The task is to find the pressure that gives ZrTiO4 (P-4m2) a lattice parameter c of 5.1935 Å within 0.0040 Å. Each run is a PET-MAD-S 1.6 calculation in UPET. We can run the calculations at 0, 2, 4 and 6 GPa and at no other setting.

Starting at 6 GPa, the result is 5.1395 Å. So far the value is too low. The next setting follows from the fact that pressure usually shortens the lattice parameters, which points to 4 GPa. Its result is 5.1666 Å. A straight line through the last two runs reaches the target at about 2.0 GPa. The nearest available setting is 2 GPa, which gives 5.1960 Å. With this result inside the tolerance, the search is complete after three runs.

The runs from the description above, listed in the order they were done:

\begin{tabular}{lr}
\hline
pressure (GPa) & c (Å) \\
\hline
6 & 5.1395 \\
4 & 5.1666 \\
2 & 5.1960 \\
\hline
\end{tabular}